Which of the point defects in crystals that contain selenium has the required change in volume per atom?

Which of 8 point defects in crystals that contain selenium has a change in volume per atom of -2.395 %, to within 0.100 %? The change in volume per atom is calculated with rev-vdW-DF2 in VASP, one candidate at a time.

Earlier calculations have provided the distance to the site's neighbours for every candidate. These are collected in the following table.

```
candidate   crystal structure                      defect  mean distance to neighbours (Å)
WMo3Te4Se4               P3m1  Br-doped, cell of 48 atoms                             2.62
ZrSe2               CdI2 type  Mg-doped, cell of 27 atoms                             2.72
Sn2Se3S                    Pc                      25% Sb                             2.75
Mo2SeS3                P2_1/m  Br-doped, cell of 24 atoms                             2.65
Ga2In2Se3S               P3m1  Zn-doped, cell of 32 atoms                             2.44
ZrHfSe4                 P-3m1                    12.5% Sb                             3.04
W3MoSe5S3                P3m1  Cl-doped, cell of 36 atoms                             2.51
W3MoTe4Se4                 Pm                      25% Br                             2.62
```

In earlier results for point defects in crystals that contain selenium, those with a larger distance to the site's neighbours have mostly had a larger change in volume per atom, so we choose candidates with this in mind.

The search opens with Br-doped WMo3Te4Se4, which gives -0.590 %. To bring the value down, we move to Zn-doped Ga2In2Se3S, whose distance to the site's neighbours of 2.44 Å is smaller. Its result is -2.458 %. So this is the crystal we were seeking, and no further candidates need be examined.